### Search among crystals that contain carbon for a given formation energy

Question: which of the 13 crystals that contain carbon has a formation energy of 0.29 eV/atom, within 0.07 eV/atom? The formation energy is calculated with PBEsol in GPAW 26.7.0, one candidate at a time. The table lists the volume per atom of each candidate as obtained in earlier calculations.

| candidate | structure | volume per atom (Å³) |
|---|---|---|
| Si4GeSn2C | Cm | 20.684 |
| Ti2Nb3CN4 | Immm | 10.123 |
| GePb4C3 | P-4m2 | 21.302 |
| SiPb2C | Cm | 21.336 |
| Si5Sn2C3 | Cm | 15.720 |
| Li4SiCS6 | C2 | 18.549 |
| Ti3Ta3Al2C4 | P-3m1 | 12.761 |
| Ta5MoC6 | C2/m | 10.839 |
| Sr3Sc3In2C2 | P-4m2 | 23.740 |
| Ti3AlC2 | P6_3/mmc | 12.449 |
| GeSnPbC | R3m | 23.355 |
| NbSi4Ge2C3 | P3m1 | 13.713 |
| NbSiSnC | Pmn2_1 | 15.414 |

Trend for crystals that contain carbon from earlier results: larger volume per atom, mostly higher formation energy. The candidates are chosen accordingly.

1. The first candidate is Ti3Ta3Al2C4. Its formation energy: -0.77 eV/atom.
2. Since the last result is too low, the next candidate has a larger volume per atom: Si4GeSn2C, at 20.684 Å³, giving 0.28 eV/atom.

The target is 0.29 eV/atom, and this crystal meets it. Total: two runs.